### A search among crystals that contain indium for a prescribed maximum zone-centre phonon frequency without LO shift

From a pool of 16 crystals that contain indium, one candidate at a time is calculated with PET-OMAD-S in UPET 0.3.1, with the goal of finding a maximum zone-centre phonon frequency without LO shift of 579.4 cm⁻¹ to within 40.0 cm⁻¹.

The candidates and their known values of the mean atomic mass are given in the following table.

```
candidate           mean atomic mass (u)
ScAl2InN4 (R-3m)                      34
GaIn4B3N8 (P3m1)                      42
InBSbN (P3m1)                         65
In7Sb3As3P (Imm2)                    102
AlIn3SbN3 (Pmm2)                      67
TaInO4 (I4_1/amd)                     60
Lu2In3Sn3 (Pmm2)                     131
InSbTe2 (R-3m)                       123
Sc3InN4 (I4/mmm)                      38
LiInS2 (Pmmm)                         46
Ga3In2AuAs6 (P3m1)                    90
InPd (CsCl type)                     111
In5AsP2N2 (Cm)                        74
Cs2NaInF6 (Fm-3m)                     52
SrIn2H2 (P-3m1)                       64
AlGa4InN6 (P3m1)                      42
```

Among crystals that contain indium, previous calculations show that a higher mean atomic mass generally accompanies a lower maximum zone-centre phonon frequency without LO shift. The selection is informed by this correlation.

The search starts with In7Sb3As3P, yielding 281.8 cm⁻¹.

With the value too low, a lower mean atomic mass is sought, and In5AsP2N2 (74 u) is selected. It returns 523.5 cm⁻¹.

A linear estimate based on the two latest results gives a mean atomic mass of about 68 u. The closest remaining crystal, AlIn3SbN3 (67 u), yields 572.8 cm⁻¹.

Agreement with 579.4 cm⁻¹ is achieved within the tolerance, identifying this crystal as the one sought.